**Finding the thickness of a film with (010) faces that gives WSiGe (Cmmm) the wanted work function**

For WSiGe (Cmmm), we search for the thickness of a film with (010) faces that gives a work function of 4.253 eV within 0.008 eV, calculating each setting with PBE in SIESTA 5.4.2. Keep in mind that calculations are available only at 4, 8.1, 12.1 and 16.2 Å, so the answer has to be one of these settings.

We start at 4 Å and obtain 4.417 eV.

Result of the first run, at an extreme setting: too high. Settings on one side are therefore excluded, and 12.1 Å is run next. It gives 4.274 eV.

Continuing in the same direction to 16.2 Å, we find 4.255 eV.

That is close enough to the target of 4.253 eV, and the search ends after three runs.